Which of 12 crystals of space group R3m has a band gap of 1.904 eV, within 0.040 eV? The band gap is calculated with PBE0@PBE in GPAW, one candidate at a time. Structure relaxation was done separately, with rev-vdW-DF2, ahead of the calculations reported here. The mean atomic mass of each candidate is already known and is listed below.

```
candidate	mean atomic mass (u)
BiSbTe2Se	133.0
GaSe	74.3
Ga2PCl	51.5
WSe2	113.9
Ga2AsBr	73.6
WTe2	146.3
HfSeS	96.5
Ga2PBr	62.6
Ga2PI	74.3
WO2	71.9
WSeS	98.3
MgPbS2	73.9
```

Among crystals of space group R3m, a higher mean atomic mass has mostly gone with a smaller band gap in earlier results. That is used here to pick candidates. Candidate one is BiSbTe2Se, and it gives 0.500 eV. The result is below the target. Moving to a lower mean atomic mass, we try Ga2AsBr (73.6 u), which gives 2.393 eV. A straight line through the last two results puts the target at a mean atomic mass of about 88.9 u. Of the crystals left, HfSeS comes nearest, at 96.5 u, and gives 1.680 eV. Below target. Next is GaSe, chosen for its lower mean atomic mass (74.3 u), and it gives 1.899 eV. That matches 1.904 eV closely enough, so this crystal is the one.